# Screening films with (010) faces that contain antimony for a target surface energy

Task: find which of 14 films with (010) faces that contain antimony has a surface energy of 0.36 J/m², within 0.02 J/m². The surface energy is calculated for one candidate at a time, with PBEsol in VASP.

The candidates and their mean nearest-neighbour distance, as found in earlier calculations, are as follows.

```
candidate	crystal structure	film	mean nearest-neighbour distance (Å)
Al2GaInSb2P2(010)	Cm	4.1 Å	2.41
ZnSb(010)	Pbca	7.7 Å	2.57
CoSbS(010)	Pmn2_1	9.7 Å	2.27
Al2SbAs(010)	Cm	7.9 Å	2.59
BiSbSe3(010)	Cc	11.2 Å	2.68
Sb2Te2Se(010)	C2/m	4.2 Å	2.66
AlGa3Sb4(010)	Cm	10.8 Å	2.64
Ga5SbAs2P2(010)	Cm	6.0 Å	2.39
Al3SbPN(010)	Cm	3.6 Å	2.03
Al6Sb3As2P(010)	Cm	18.7 Å	2.48
Al6Sb3AsP2(010)	Cm	12.4 Å	2.45
Al3SbAsP(010)	Cm	6.1 Å	2.42
Sn2Sb2Te5(010)	Cm	12.4 Å	2.90
CdSb(010)	Pbca	4.1 Å	2.77
```

Earlier results on films with (010) faces that contain antimony are used here. In that group, the surface energy is mostly lower where the mean nearest-neighbour distance is larger.

Start: Sn2Sb2Te5(010), with a surface energy of 0.24 J/m².

Too low. We choose CdSb(010), with a smaller mean nearest-neighbour distance of 2.77 Å. It gives 0.35 J/m².

This crystal fits the target 0.36 J/m². The search ends here, after two runs.